**How the biaxial strain in the (0001) plane changes the density of SnSeS (P6_3mc)**

The target is a density of 5.09 g/cm³ for SnSeS (P6_3mc). A deviation of up to 0.01 g/cm³ is acceptable. We change the biaxial strain in the (0001) plane and calculate with r2SCAN+D3(BJ) in VASP. Keep in mind that only a few settings are available. They are 0, +1, +2 and +3 %.

At 0 %, the first calculation yields 5.15 g/cm³. The current value is too high. Here the physics helps, since stretching a crystal usually lowers its density. The next setting is therefore +2 %. It gives 5.02 g/cm³.

From the last two runs, a linear estimate gives about +0.9 %. The nearest available setting is +1 %. It yields 5.09 g/cm³. This result is within the tolerance. No more runs are needed.